**A screen of crystals of three elements for a chosen density**

The task is to find, among 11 crystals of three elements, a crystal whose density is 7.52 g/cm³, within 0.10 g/cm³. Each candidate is calculated in turn with PBE as implemented in VASP 6.6.1.

For all candidates, the mean atomic mass is known in advance, as given in the following table.

| candidate | structure | mean atomic mass (u) |
|---|---|---|
| Al3B2As | C2 | 30 |
| NiGe3O4 | P4mm | 43 |
| FeBiSe3 | cubic perovskite | 100 |
| K3TaO3 | P-1 | 49 |
| Ga4PN3 | P-43m | 44 |
| Si4B2F | spinel | 22 |
| CrBiF3 | cubic perovskite | 64 |
| Li3Mg3H2 | R-3m | 12 |
| ZnNi2O5 | P3m1 | 33 |
| K2IBr | R-3m | 71 |
| HfIn2Se5 | P3m1 | 100 |

Earlier results for crystals of three elements show a tendency for the density to be higher when the mean atomic mass is higher. This is used to guide the selection.

The first candidate is Li3Mg3H2, with a density of 1.14 g/cm³. This is too low, so a crystal with a higher mean atomic mass comes next: FeBiSe3, whose mean atomic mass is 100 u. It gives 7.55 g/cm³. This crystal is therefore the one that was sought, and the search ends after two runs.